**Screening crystals that contain nickel for a given shear modulus**

Using SevenNet-0 in SevenNet, the shear modulus is calculated for candidates from a set of 12 crystals that contain nickel, one after another, until one reaches 77 GPa within 2 GPa. For each candidate, the volume per atom has already been calculated. These values are given in the table that follows.

| candidate | structure | volume per atom (Å³) |
|---|---|---|
| Ti3Co2NiSiGe2 | Pm | 13.591 |
| Ga2Ni2Sn | P4/mbm | 15.002 |
| MnNi | CsCl type | 12.398 |
| LaYNi2O6 | P4/mmm | 11.077 |
| BaZrNi2Sb2 | R3m | 24.816 |
| Ga4Ni3 | C2/m | 14.510 |
| NiCu2Sn | P2_1/m | 13.761 |
| Mn3Fe3Ni2 | P4mm | 10.825 |
| Fe2NiRu | R-3m | 11.746 |
| Co3Ni3Ir | R3m | 11.732 |
| Al4NiAgIr2 | Cmmm | 14.110 |
| NiPdPt2Si4 | Pm | 14.505 |

Earlier results for crystals that contain nickel indicate that the volume per atom and the shear modulus mostly move in opposite directions. Candidates with a larger volume per atom are therefore expected to have a lower shear modulus. The first candidate is Co3Ni3Ir, whose shear modulus comes out as 73 GPa. Because the last result is too low, the search moves to a crystal with a smaller volume per atom, namely LaYNi2O6 (11.077 Å³). The result is 78 GPa. Since this result is within the tolerance of the target value, the search among the candidates is complete.